Which of 14 crystals of space group Pm that contain selenium has a transverse speed of sound of 2.331 km/s, within 0.040 km/s? The transverse speed of sound is calculated with PET-OMat-S in UPET 0.3.1, one candidate at a time. For each candidate, the volume per atom is known from earlier calculations. The table shows these values.

```
candidate       volume per atom (Å³)
Cd3HgSe2S2                      28.2
MgZnCd2Se4                      27.5
Cd10Te3Se5S2                    31.0
MgZn3Te2SeS                     26.5
Sn6Pb2Te2Se5S                   30.0
Mg5ZnSe5S                       25.7
Mg4Cd4Te5Se3                    32.6
Fe2TeSe3                        17.8
Mg3ZnTe2SeS                     28.4
Al4SeS3                         24.5
CuAg3P4Se4                      22.5
CaY2Te3Se                       33.1
Mg3ZnCd4Te5Se3                  32.1
MgZnCd2Te3Se                    32.3
```

The choice is guided by earlier results. For crystals of space group Pm that contain selenium, a larger volume per atom mostly means a lower transverse speed of sound.

We start with Sn6Pb2Te2Se5S, which gives 1.284 km/s.

The result is below the target, so we pick a crystal with a smaller volume per atom. This is Fe2TeSe3, with 17.8 Å³. It yields 3.299 km/s.

A straight line through the last two results puts the target at a volume per atom of about 23.7 Å³. Of the remaining candidates, Al4SeS3 comes nearest, at 24.5 Å³. It gives 2.718 km/s.

Drawing a straight line through the last two points gives a volume per atom near 29.0 Å³. Mg3ZnTe2SeS, at 28.4 Å³, is the nearest remaining choice. It yields 2.081 km/s.

A straight line through the two latest results hits the target at a volume per atom of roughly 26.9 Å³. The best match left is MgZn3Te2SeS with 26.5 Å³. Its value is 2.171 km/s.

The value falls short. A smaller volume per atom should help, so Mg5ZnSe5S (25.7 Å³) is next. It gives 2.283 km/s.

The search ends without a match. The results so far and the search rule place the wanted volume per atom between 24.5 Å³ and 25.7 Å³. None of the untried candidates falls in that range. The closest result was 2.283 km/s, for Mg5ZnSe5S.